The aim is to find the pressure at which ZrZnAl2N4 (Pm) has a density of 4.501 g/cm³, within 0.010 g/cm³. The runs use MACE-MPA-0 in MACE 0.3.16. The possible settings are 0, 3, 6 and 9 GPa. Values between them were not calculated.

The search starts at 6 GPa. This gives 4.664 g/cm³.

The last result was too high. In general, pressure raises the density. This led to 0 GPa as the next setting, with a result of 4.505 g/cm³.

The result lies within the tolerance. No further runs were needed.